The question was at which biaxial strain in the (001) plane the density of SnBr2 (Pnma) would reach 5.25 g/cm³, within 0.01 g/cm³, and we answered it with vdW-DF-C09 calculations in SIESTA 5.4.2. Only the settings -3.6, -2.4, -1.2 and 0 % are admissible for the calculations.

Our first try was at -2.4 %, which came out at 5.33 g/cm³. At this point the value was too high. We knew that stretching a crystal usually lowers its density, so we moved to -1.2 %, which gave 5.30 g/cm³. We drew a straight line through the last two points, which hit the target near +0.8 %. We ran at 0 %, the closest setting we had, and got 5.25 g/cm³. That was within the tolerance, so we stopped there.